**Looking through crystals of space group P4_2/mmc for a given mean nearest-neighbour distance**

Using PBEsol in SIESTA, we calculate the mean nearest-neighbour distance of 10 crystals of space group P4_2/mmc one at a time until one comes to 2.82 Å, within 0.03 Å. The mean atomic mass needs no new calculation. The values for all candidates are these:

| candidate | mean atomic mass (u) |
|---|---|
| PtS | 113.57 |
| NiS | 45.38 |
| TlAuPd2 | 153.55 |
| NiSe | 68.83 |
| PdS | 69.24 |
| CoO | 37.47 |
| SnS | 75.38 |
| PbS | 119.63 |
| CuSe | 71.26 |
| CuO | 39.77 |

For crystals of space group P4_2/mmc, earlier results suggest that the mean nearest-neighbour distance is mostly larger where the mean atomic mass is higher. We let this guide the search.

We start with CuO, which gives 1.93 Å. Since this falls short, the next candidate should have a higher mean atomic mass. We take TlAuPd2, with 153.55 u, and get 2.80 Å. The value agrees with the target within the tolerance, and the search is complete after two runs.